For Ga2In4As3P3 (Cm), find the strain along [001] under uniaxial stress at which the transverse strain comes to 0.33 % within 0.07 %. Each run is a calculation with r2SCAN in VASP. Only the following settings are available: -2, -1, +1 and +2 %.

The first run, at +2 %, gives −0.66 %. Known from physics: a crystal that is stretched in one direction usually shrinks across it. With the current value too low, the search moves to −1 % and obtains 0.34 %. This is within the tolerance, so the search ends here.